We calculate the maximum atomic spin moment of 11 crystals of two elements with AM05 in VASP 6.6.1, one candidate at a time, until one comes within 0.080 μB of 2.289 μB. The structures used here were relaxed beforehand with PBEsol.

For reference, the candidates and their densities of states near the Fermi level from earlier calculations are:

```json
[
  {"candidate": "TiCu", "structure": "CsCl type", "DOS within 0.2 eV of the Fermi level (states/eV per atom)": 1.9},
  {"candidate": "Ni7Cu", "structure": "Fm-3m", "DOS within 0.2 eV of the Fermi level (states/eV per atom)": 1.4},
  {"candidate": "Fe2Ge", "structure": "P6_3/mmc", "DOS within 0.2 eV of the Fermi level (states/eV per atom)": 1.0},
  {"candidate": "CoCu", "structure": "NiAs type", "DOS within 0.2 eV of the Fermi level (states/eV per atom)": 1.0},
  {"candidate": "Cr2Se3", "structure": "R-3", "DOS within 0.2 eV of the Fermi level (states/eV per atom)": 0.2},
  {"candidate": "Mn2Te3", "structure": "R-3c", "DOS within 0.2 eV of the Fermi level (states/eV per atom)": 0.8},
  {"candidate": "CoNi", "structure": "CsCl type", "DOS within 0.2 eV of the Fermi level (states/eV per atom)": 1.8},
  {"candidate": "Co7Cu", "structure": "C2/m", "DOS within 0.2 eV of the Fermi level (states/eV per atom)": 1.1},
  {"candidate": "Fe2Pb", "structure": "P6_3/mmc", "DOS within 0.2 eV of the Fermi level (states/eV per atom)": 1.0},
  {"candidate": "Mn2P", "structure": "P-62m", "DOS within 0.2 eV of the Fermi level (states/eV per atom)": 0.9},
  {"candidate": "MnFe3", "structure": "R-3m", "DOS within 0.2 eV of the Fermi level (states/eV per atom)": 1.2}
]
```

The search draws on a trend seen in earlier results for crystals of two elements: a higher density of states near the Fermi level mostly comes with a smaller maximum atomic spin moment.

To begin, we calculate Mn2Te3 and obtain 2.618 μB. We need to come down, so we try Fe2Ge, whose density of states near the Fermi level of 1.0 states/eV per atom is higher. The calculation gives 2.253 μB. This crystal meets the target within the tolerance. The search took two runs in total.